The question is at which pressure the band gap of Ca2TaBiO6 (I4/m) reaches 2.258 eV, within 0.008 eV. I answer it with LDA calculations in VASP 6.6.1. The protocol allows runs at 0, 2, 4 and 8 GPa and at no other settings.

I start at 0 GPa. The result is 2.299 eV.

The first run, at the extreme end of the available settings, gave a result that was too high, so only the settings on one side of it remain. I continue with 2 GPa, which gives 2.260 eV. This is within the tolerance, so I stop here.